At what pressure is the volume per atom of Ge (Ia-3) equal to 20.128 Å³, within 0.060 Å³? We answer with PBEsol runs in GPAW 26.7.0. Only the settings 0, 1, 2, 3 and 4 GPa can be used for runs.

A first run at 0 GPa yields 20.977 Å³. So far the result is too high, and pressure lowers the volume per atom. This points to 2 GPa, which gives 20.383 Å³. The last two runs, joined by a straight line, meet the target at about 2.9 GPa. At 3 GPa, the nearest setting, the result is 20.118 Å³. Close enough to 20.128 Å³, within the tolerance. Done.